Problem: which of 8 crystals of four elements has a band gap of 2.0 eV, within 0.1 eV? I calculate the band gap with HSE06@PBE in GPAW, one candidate at a time. I did not relax the structures again, as this had been done beforehand with PBE.

The table lists the mean atomic mass, which I already have for all candidates.

```
candidate    structure  mean atomic mass (u)
MgZnCd2Te4         I-4                103.11
Zn8Te3SeS4        P3m1                 69.57
BaSrMg4Sb4       P-3m1                 80.92
BaCaRe2H18       P-3m1                 25.82
Mg2Zn2SeS3          Pm                 44.32
Al3Ga2As3P2       Imm2                 50.71
SnPbTeS           C2/m                121.39
YTaGe2O8         I-4m2                 45.26
```

Among crystals of four elements, a higher mean atomic mass has mostly gone with a smaller band gap in earlier results, and this guides my choice.

My first choice is MgZnCd2Te4, which gives 1.8 eV. To bring the value up I need a lower mean atomic mass, so I calculate BaSrMg4Sb4 (80.92 u) and find 1.4 eV. This is against the rule of thumb: BaSrMg4Sb4 lies further from the target. Other factors besides the mean atomic mass matter, so I keep searching. To bring the value up I need a lower mean atomic mass, so I calculate Zn8Te3SeS4 (69.57 u) and find 1.3 eV. The value for Zn8Te3SeS4 moved the wrong way. The mean atomic mass is clearly not the only thing that counts, and I continue. Since that falls short, I pick Al3Ga2As3P2, with the lower mean atomic mass of 50.71 u. Its result is 2.0 eV. This crystal meets the requirement, and the search ends.